## Finding the biaxial strain in the (001) plane that gives MgZn2CdTe4 (Cm) a target density

This search looks for the biaxial strain in the (001) plane that brings the density of MgZn2CdTe4 (Cm) to 4.939 g/cm³ within 0.007 g/cm³, using VASP with PBE. The set of settings that can be run is fixed to 0, +0.75, +1.5 and +2.25 %.

The first run, at 0 %, gives 4.994 g/cm³. So far the value is too high, and stretching a crystal usually lowers its density. That points to +0.75 % as the next setting, and it gives 4.956 g/cm³. We keep going the same way, now to +2.25 %, since the last step did not reach the target. The result is 4.884 g/cm³. The target lies between the results at +0.75 % and +2.25 %, so we try +1.5 %, which sits between them. It gives 4.919 g/cm³. The search ends without a match. The target 4.939 g/cm³ lies between the results for +0.75 % and +1.5 %, which are neighbouring settings, but neither result is within the tolerance. The closest is +0.75 %, with 4.956 g/cm³. A straight line between the two results reaches the target at about +1.09 %.